# Screening crystals of four elements for a given value of shear modulus

Which of 12 crystals of four elements has a shear modulus of 74.59 GPa, within 5.00 GPa? The shear modulus is calculated with PET-OMat-S in UPET 0.3.1, one candidate at a time. The following table lists the volume per atom of each candidate, taken from earlier calculations.

| candidate | volume per atom (Å³) |
|---|---|
| Ga4SbAs2P (Pmm2) | 24.457 |
| Ni2Sb2PCl (P2_1) | 18.294 |
| Cs4NbBiCl12 (R-3m) | 37.202 |
| Nb2CrMoN2 (P2_1/m) | 12.026 |
| Ge6Te2Se3S (C2/m) | 24.050 |
| FeCoNiPd (P31m) | 12.201 |
| Cr4Sn2CN (P-3m1) | 12.967 |
| MnCoSn2O6 (R3) | 11.985 |
| MnRhBiAs (P3m1) | 19.641 |
| Ga3In3Sb5As (Cm) | 32.044 |
| Mn5HgTe4Se2 (P3m1) | 30.891 |
| CrWMo2N4 (P-3m1) | 9.746 |

Since earlier results for crystals of four elements show that those with a larger volume per atom mostly have a lower shear modulus, the volume per atom of each candidate offered a guide to where its shear modulus would lie.

1. The first result is that of Ga4SbAs2P: 36.88 GPa.
2. The result is too low. Turning to a smaller volume per atom, the next candidate is Ni2Sb2PCl (18.294 Å³), which gives 31.58 GPa.
3. For Ni2Sb2PCl, the value moved away from the target. The volume per atom is evidently not the only factor, and the search continues. With the value too low, a candidate with a smaller volume per atom follows. MnCoSn2O6, whose volume per atom is 11.985 Å³, gives 71.32 GPa.

With this, the search has found the crystal it was looking for after three runs.